### Tuning the pressure to reach a chosen lattice parameter a in TiTa2Nb2N5 (R3m)

Take TiTa2Nb2N5 (R3m). We change its pressure until the lattice parameter a is 3.0193 Å, within 0.0020 Å. The calculations are PET-OMAD-S, done in UPET 0.3.1. The catch is that runs exist for 0, 4, 8 and 12 GPa and for nothing in between.

The first run is at 0 GPa. It gives 3.0629 Å. Right now we are too high. From physics, pressure usually shortens the lattice parameters. So the next run should use 8 GPa. That run gives 3.0331 Å. From a straight line through the last two runs, the target sits at roughly 11.7 GPa. Running at 12 GPa, the closest option, gives 3.0196 Å. This is close enough to 3.0193 Å. We are done, after three runs.